# Solution: choosing one of the crystals that contain iridium by its Fermi velocity

Question: which of these 11 crystals that contain iridium reaches a Fermi velocity of 3.96 ×10⁵ m/s, within 0.20 ×10⁵ m/s? I answer it by calculating candidates one by one with WC in Quantum ESPRESSO 7.5. Before these calculations, I relaxed the crystal structures with PBEsol.

Below is the mean atomic mass of every candidate, known before the search.

```
candidate     structure  mean atomic mass (u)
InPt2Ir          P4/mmm                   174
CuIrSbAs           P3m1                   113
CuIr               Pmmn                   128
Co2NiIr           P-6m2                    92
CoPtIrRu           P4mm                   137
IrRu               R-3m                   147
PtIrSi     half-Heusler                   138
Ti2CuIr          P4/mmm                    88
Al2CoIr          P4/mmm                    76
CuIr               Cmmm                   128
Co2NiIr          P4/mmm                    92
```

In earlier results for crystals that contain iridium, the Fermi velocity is mostly higher when the mean atomic mass is higher. This tells me which candidate to try.

1. I start with InPt2Ir, whose Fermi velocity comes out as 4.77 ×10⁵ m/s.
2. Too high. I move to a lower mean atomic mass and choose IrRu (147 u), which gives 6.49 ×10⁵ m/s.
3. Contrary to the rule of thumb, IrRu brings me further from the target. I note that the mean atomic mass is not all that counts and carry on. To bring the value down I need a lower mean atomic mass, so I calculate CuIrSbAs (113 u) and find 5.26 ×10⁵ m/s.
4. Linear estimate: a mean atomic mass of about 77 u. Among the remaining crystals Al2CoIr is closest, with 76 u, and I find 3.82 ×10⁵ m/s.

That matches the target of 3.96 ×10⁵ m/s within the tolerance, so I stop here.